At what share of Se replaced by S is the mean nearest-neighbour distance of Ga2TeSe2 (I4_1md) equal to 2.34 Å, within 0.01 Å? We answer with PBEsol runs in VASP 6.6.1. The available settings are limited to 0, 25, 50, 75 and 100 %.

At 50 %, the first run gives 2.38 Å.

Too high. A single run does not tell the direction, so we try 0 % as well and get 2.45 Å.

Drawing a straight line through the last two points puts the target near 79 %. We run the nearest setting, 75 %, and get 2.36 Å.

By a straight line through the last two runs, the target lies at about 92 %. Running 100 %, the closest available, yields 2.34 Å.

This is within the tolerance, and the search stops here, after four runs.